Among 9 crystals that contain oxygen, I looked for one with a band gap of 3.719 eV, within 0.100 eV. I calculated the band gap with PBEsol in VASP, one candidate at a time. For reference, this table shows the formation energy of each candidate from earlier calculations.

| candidate | formation energy (eV/atom) |
|---|---|
| AuSbO2 (R-3m) | -0.6309 |
| ZrTiPb2O6 (P4/mbm) | -2.4724 |
| SiGeO4 (C2/c) | -2.2454 |
| SnPbO3 (R3c) | -1.4999 |
| MgMnO2 (P4/mmm) | -1.8112 |
| ScGe2BiO6 (Amm2) | -1.5769 |
| In2Pb2O5 (Ima2) | -1.3160 |
| MgZn2HgO4 (Pm) | -1.4527 |
| NbSb5O6 (I4/mmm) | -0.9154 |

Among crystals that contain oxygen, the earlier calculations mostly pair a higher formation energy with a smaller band gap. I applied this rule only to crystals that contain oxygen when choosing the next candidate.

The search began with AuSbO2, which gave a band gap of 0.000 eV. Since the result was too low, the next candidate needed a lower formation energy. I chose SiGeO4, with -2.2454 eV/atom, and got 4.115 eV. The value lies above the target, so I went on to MgMnO2, whose formation energy is higher (-1.8112 eV/atom). It gave 0.000 eV. The search ended with no crystal found. From the rule I followed and the values collected so far, I expected the formation energy of the wanted crystal to fall between -2.2454 eV/atom and -1.8112 eV/atom. No candidate left untried has a formation energy in that interval. Of the crystals I did compute, SiGeO4 came closest, with 4.115 eV.